One candidate at a time, calculations with PET-OMAD-S in UPET determine the formation energy until one of 11 crystals that contain nitrogen gives -0.3276 eV/atom within 0.0500 eV/atom.

The table below lists the mean nearest-neighbour distance for each candidate, taken from earlier calculations.

\begin{tabular}{lrr}
\hline
candidate & structure & mean nearest-neighbour distance (Å) \\
\hline
B4P3N & Cm & 1.78 \\
Sr2ZrHfN4 & C2/m & 2.34 \\
TaNb4N5 & P-6m2 & 2.21 \\
Y2GaBN4 & P3m1 & 1.91 \\
B2AsN & Pmn2\_1 & 1.69 \\
LiTi2N3 & Cmcm & 1.93 \\
Hf2TaC2N & P-3m1 & 2.25 \\
Si2GeN4 & Imma & 1.83 \\
HfVN2 & P-6m2 & 2.12 \\
Ga3In2B3N8 & Pm & 1.72 \\
Si3Ge3N8 & C2 & 1.76 \\
\hline
\end{tabular}

The search relies on a trend from earlier results for crystals that contain nitrogen: where the mean nearest-neighbour distance is larger, the formation energy is mostly lower. Starting with TaNb4N5, the search obtains -1.3531 eV/atom. That is too low, so the next candidate has a smaller mean nearest-neighbour distance: B4P3N, with a mean nearest-neighbour distance of 1.78 Å. It gives -0.3223 eV/atom. This crystal is the one the search looks for, so the search stops here.